# Picking from crystals of three elements by formation energy

Which of these 11 crystals of three elements reaches a formation energy of -1.924 eV/atom within 0.100 eV/atom? Running them in turn with r2SCAN in VASP. Known from earlier runs: the mean nearest-neighbour distance of each candidate. See the table.

```
candidate         mean nearest-neighbour distance (Å)
HfTi3O8 (Immm)                                 1.9646
Cu4AuSn (C2)                                   2.6293
Ta3NbC2 (P3m1)                                 2.1919
GaInO3 (R-3)                                   1.9886
TiWO5 (Amm2)                                   1.8825
NbCu3Te4 (I-42m)                               2.5878
Pb2P2O7 (Fd-3m)                                1.9391
RbAlF4 (Pmmn)                                  1.9734
KIn6Cu4 (P-6m2)                                2.7809
YIn2N3 (C2/c)                                  2.3204
SrCa2P2 (P-3m1)                                2.9244
```

Earlier results on crystals of three elements: mean nearest-neighbour distance and formation energy mostly rise together. A larger mean nearest-neighbour distance usually means a higher formation energy. This guides which candidate to try.

Run 1 is TiWO5. Its formation energy comes out at -2.643 eV/atom.

Too low a result points to a larger mean nearest-neighbour distance, and GaInO3, at 1.9886 Å, is calculated next, yielding -1.955 eV/atom.

This is the crystal we were looking for. The search ends.